**Determination of the biaxial strain in its plane that yields a prescribed mean nearest-neighbour distance in ReMoS4 (single layer)**

At which biaxial strain in its plane does the mean nearest-neighbour distance of ReMoS4 (single layer) come to 2.381 Å, within 0.001 Å? This is determined below with CHGNet 0.3.0 in the chgnet package. The settings considered here are restricted to -1.6, -0.8, 0, +0.8 and +1.6 %.

A first calculation at +0.8 % gives 2.379 Å.

It is known that stretching a crystal usually moves its atoms apart. With the current value too low, the calculation was therefore repeated at +1.6 %, which yielded 2.384 Å. None of the available settings reproduces 2.381 Å within the tolerance. It lies between the values for the adjacent settings +0.8 % and +1.6 %, of which +0.8 % is the closer, with 2.379 Å. A straight line through both results reaches the target at approximately +1.12 %.